This section identifies which of 16 crystals that contain lithium has a formation energy of −1.374 eV/atom, within 0.100 eV/atom. We calculated candidates one by one with LDA in the unnamed code. Earlier calculations give the mean nearest-neighbour distance of every candidate. These values are listed below.

```
candidate            mean nearest-neighbour distance (Å)
Li8TiO6 (P6_3cm)                                    1.87
Li2S3N2O3 (C2)                                      1.53
LiCo2O4 (spinel)                                    1.86
LiPd7 (Fm-3m)                                       2.69
LiAlTe2 (Amm2)                                      2.69
CsLiTaNbO6 (R3m)                                    2.00
LiNO3 (R-3c)                                        1.41
LiTa2AgO6 (R32)                                     2.00
Li2BiSbO6 (P4/m)                                    2.05
Li2TaVO6 (C2/m)                                     1.89
LiAg2 (P2/m)                                        2.67
Na2Li2Ta3NbO12 (R3)                                 1.96
LiAuSb (P-43m)                                      2.73
LiTaO3 (Amm2)                                       1.88
LiAg (P4/mmm)                                       2.64
LiNiCu2 (P4/mmm)                                    2.45
```

Among crystals that contain lithium, a larger mean nearest-neighbour distance mostly goes with a higher formation energy, according to earlier results. This trend guided the search.

We began with Li2S3N2O3, which gives −0.676 eV/atom. To lower the result, we chose LiNO3, whose mean nearest-neighbour distance is smaller (1.41 Å). This gives −1.345 eV/atom. It is therefore the crystal we were looking for. The search took two runs.